Which of 16 crystals of space group I2_12_12_1 has a mean nearest-neighbour distance of 2.064 Å, within 0.030 Å? The mean nearest-neighbour distance is calculated with MACE-MPA-0 in MACE, one candidate at a time.

We already have the mean atomic mass for all candidates, as listed here.

| candidate | mean atomic mass (u) |
|---|---|
| GeSeS | 61 |
| MgGeSbAs | 73 |
| MgZnSiO4 | 26 |
| ZnCdTeSe | 96 |
| GaCuAsBr | 72 |
| AlAgSeS | 61 |
| Si3Ge4Sn | 62 |
| InAuSeS | 106 |
| InCuPI | 84 |
| MgSnSeC | 58 |
| ZrHfSiN4 | 51 |
| InCuSeS | 72 |
| LaTiSe2N | 72 |
| Hf3SnO8 | 65 |
| LiGaAsCl | 47 |
| InAgSeS | 83 |

Among crystals of space group I2_12_12_1, a higher mean atomic mass has mostly gone with a larger mean nearest-neighbour distance in earlier results. The search uses this to pick candidates.

First calculated: ZrHfSiN4, giving 1.842 Å.

Too low, so a higher mean atomic mass is wanted next. Hf3SnO8, with 65 u, gives 2.065 Å.

So this crystal meets the target 2.064 Å, and no further candidates need to be checked.